The question: at which biaxial strain in the (001) plane does the mean nearest-neighbour distance of TiMoTe4 (P2_1/m) reach 2.7398 Å, within 0.0010 Å? We answer it with PBE+D3(BJ) calculations in VASP. The available settings are -3, -1.5, 0, +1.5 and +3 %. No other values can be run.

The first run is at 0 %. It gives 2.7328 Å.

The current result is too low. We know that stretching a crystal usually moves its atoms apart. So we move to +1.5 %. The result there is 2.7394 Å. This is within the tolerance. The search ends after two runs.